Finding a target elastic constant C33 among crystals that contain iodine

Among 10 crystals that contain iodine, one is sought whose elastic constant C33 lies within 1 GPa of 10 GPa. Candidates are calculated one after the other, using rev-vdW-DF2 in VASP. The table lists the mean nearest-neighbour distance of each candidate, taken from earlier calculations.

| candidate | mean nearest-neighbour distance (Å) |
|---|---|
| CoI2 (CdI2 type) | 2.65 |
| Hg2ICl (I4mm) | 2.60 |
| MgZn3I8 (P-3m1) | 2.87 |
| Ag2PbPI (P3m1) | 2.68 |
| CdIBr (P3m1) | 2.89 |
| SnPbI4 (R-3m) | 3.23 |
| Ag2PbBiI (P3m1) | 2.95 |
| BaIBr (P3m1) | 3.31 |
| MgI2 (CdI2 type) | 2.93 |
| La2GeI2 (R-3m) | 3.16 |

The choice is guided by earlier results for crystals that contain iodine. In these, a larger mean nearest-neighbour distance mostly comes with a lower elastic constant C33.

First candidate: La2GeI2, with an elastic constant C33 of 30 GPa. The result is above the target. The next candidate should have a larger mean nearest-neighbour distance. BaIBr, at 3.31 Å, gives 11 GPa. That is close enough to 10 GPa. This crystal is the one looked for.